Using PBE in GPAW, the maximum zone-centre phonon frequency without LO shift is calculated for candidates from a set of 11 crystals of two elements, one after another, until one reaches 229 cm⁻¹ within 7 cm⁻¹. For each candidate, the mean nearest-neighbour distance has already been calculated. These values are given in the table that follows.

```
candidate,structure,mean nearest-neighbour distance (Å)
MnNi,CsCl type,2.5285
GeSn,zinc blende,2.6871
AuCl,P6_3/mmc,2.4962
GaAs,wurtzite,2.4944
ZrGa,WC type,2.9838
Ge3Pb,Cmcm,2.5588
PbC3,P-4m2,1.8644
RuGe,P2_13,2.4695
AgSn,Pmmn,2.9979
TaGa3,I4/mmm,2.7156
TiCo,CsCl type,2.5847
```

Earlier results for crystals of two elements show that those with a larger mean nearest-neighbour distance mostly have a lower maximum zone-centre phonon frequency without LO shift. This guides the choice of candidates.

The first calculation is made for PbC3 and yields 834 cm⁻¹.

Since the result is above the target, a crystal with a larger mean nearest-neighbour distance is chosen next. This is TaGa3, whose mean nearest-neighbour distance is 2.7156 Å, and its result is 216 cm⁻¹.

Drawing a straight line through the two most recent results points to a mean nearest-neighbour distance near 2.6977 Å. Among the crystals left, GeSn, at 2.6871 Å, is nearest, and its result is 218 cm⁻¹.

This is too low, so the next candidate should have a smaller mean nearest-neighbour distance: TiCo, with 2.5847 Å. It gives 231 cm⁻¹.

This is close enough to the target of 229 cm⁻¹, and the search among the crystals ends here.